We seek, among 12 crystals that contain gallium, a crystal whose longitudinal speed of sound equals 3.53 km/s to within 0.20 km/s, calculating the longitudinal speed of sound of each candidate in turn with UPET using PET-MAD-S 1.6. The volume per atom of each candidate is known from earlier calculations and is listed in the following table.

| candidate | structure | volume per atom (Å³) |
|---|---|---|
| AlGa4N5 | R3m | 11.187 |
| Al5Ga2InAs6N2 | Pm | 19.626 |
| Al4GaN5 | R-3m | 8.466 |
| Na2Ga3 | I4/mmm | 23.017 |
| GaIn3Sb2P2 | Cmm2 | 28.567 |
| ScGa4In3N8 | P1 | 13.248 |
| Ga7AsP6 | Cm | 20.562 |
| Al2Ga5N7 | R-3m | 9.059 |
| ScGaAs2 | R-3m | 19.832 |
| GaIn4Sb5 | Imm2 | 33.710 |
| AlGa5As4P2 | Pmm2 | 21.952 |
| GaIn3Sb2As2 | Cm | 30.062 |

Among crystals that contain gallium, earlier results indicate that a larger volume per atom mostly goes together with a lower longitudinal speed of sound, which served as a guide in selecting the next candidate.

1. The first calculation, for Ga7AsP6, returns 5.69 km/s.
2. As the result exceeds the target, the search turns to a crystal with a larger volume per atom, namely GaIn3Sb2P2 (28.567 Å³), and obtains 4.13 km/s.
3. Joining the last two results by a straight line suggests a volume per atom near 31.646 Å³. The nearest remaining candidate is GaIn3Sb2As2, with 30.062 Å³, for which the result is 3.85 km/s.
4. Because the last value is too high, GaIn4Sb5 is chosen next for its larger volume per atom of 33.710 Å³, yielding 3.62 km/s.

The crystal thus satisfies the requirement, and the search concluded after four runs.